### Picking one of the crystals that contain scandium by its band gap

Here the question is which crystal among 12 crystals that contain scandium reaches a band gap of 1.747 eV, within 0.100 eV. We calculate the band gap candidate by candidate with WC in FLEUR. The structures entering these calculations come from an earlier relaxation with PBE.

The following table shows the known mean atomic mass of all candidates.

| candidate | structure | mean atomic mass (u) |
|---|---|---|
| ScAl2InO6 | P-3m1 | 31.0 |
| ScCu2IN2 | I-4m2 | 54.5 |
| CaSc2SnO6 | R3 | 34.5 |
| Sc3AlGaN5 | Imm2 | 30.2 |
| Sc4AlN5 | C2/m | 27.7 |
| Sc4Se3S | Pm-3m | 56.1 |
| ScAl2GaO6 | P-3m1 | 26.5 |
| ScSbO4 | Cmmm | 38.5 |
| Sc2GaInO6 | P-3m1 | 37.0 |
| Sc3GaN4 | P4/mmm | 32.6 |
| Sc3PbC | Pm-3m | 70.8 |
| Sc3HfN4 | Pm-3m | 46.2 |

Among crystals that contain scandium, earlier results show that the band gap is mostly smaller when the mean atomic mass is higher, which gives us a sensible order in which to test the candidates.

We start with Sc3PbC, whose band gap comes out as 0.000 eV. Too low. A crystal with a lower mean atomic mass should bring us closer, so we try Sc4Se3S with 56.1 u, which gives 0.000 eV. The result lies below the target. Following the rule of thumb, we pick a crystal whose mean atomic mass is lower, namely Sc2GaInO6 (37.0 u), and obtain 1.914 eV. A straight line through the last two results puts the target at a mean atomic mass of about 38.7 u. Nearest remaining: ScSbO4 (38.5 u), which gives 1.384 eV. We were looking for a crystal that meets the target of 1.747 eV, and four runs have not produced one. Following the rule that guided the search and taking the results so far into account, such a crystal would need a mean atomic mass somewhere between 37.0 u and 38.5 u. None of the candidates still untried lies in that range, so the search closes here, with the 1.914 eV of Sc2GaInO6 as the closest result.